Volume per atom of Li2S (antifluorite) as a function of biaxial strain in the plane normal to [001]

Goal of this search: a volume per atom of 15.49 Å³ for Li2S (antifluorite), with a tolerance of 0.05 Å³. The setting varied is biaxial strain in the plane normal to [001]. Calculations use PBE in the unnamed code. For this search, the available settings are -2, -1.5, -0.5, 0 and +2 %. Values in between cannot be calculated.

The first run, at -0.5 %, gives 15.36 Å³.

We know that stretching a crystal usually gives it more volume. The current value is too low. This points to +2 % as the next setting. The result is 15.97 Å³.

Next comes a linear estimate. The last two runs point to about +0.03 %. At 0 %, the closest setting, the result is 15.48 Å³.

It meets the tolerance. In total the search took three runs.